Calculations with PBEsol in Quantum ESPRESSO are used, one candidate at a time, to find which of 15 crystals of space group P6_3mc has a bulk modulus of 58.9 GPa to within 6.0 GPa. Listed in the following table is the mean nearest-neighbour distance of each candidate, as obtained in earlier calculations.

| candidate | mean nearest-neighbour distance (Å) |
|---|---|
| TiSiC2 | 1.91 |
| VInC2 | 1.94 |
| TiSi2C3 | 1.91 |
| MgHgTe2 | 2.80 |
| ZnHgSe2 | 2.50 |
| SnC | 2.18 |
| ZnS | 2.32 |
| SiC | 1.89 |
| LiFeN | 1.91 |
| LiRuN | 2.05 |
| ZrSiC2 | 1.95 |
| NaSnAs | 2.81 |
| VAlC2 | 1.90 |
| Sc2SeSO | 2.37 |
| CaGe2 | 2.68 |

Among crystals of space group P6_3mc, a larger mean nearest-neighbour distance has mostly gone with a lower bulk modulus in earlier results, and the choice of candidates follows this. First, LiRuN is calculated, giving a bulk modulus of 106.8 GPa. Since the value is too high, a crystal with a larger mean nearest-neighbour distance is chosen next. This is ZnS, with 2.32 Å, and it gives 79.2 GPa. Linear estimation from the last two results gives a mean nearest-neighbour distance of about 2.52 Å. Of the remaining crystals, ZnHgSe2, at 2.50 Å, lies nearest, and it yields 56.2 GPa. Here the tolerance is met, and this crystal is the one that was looked for.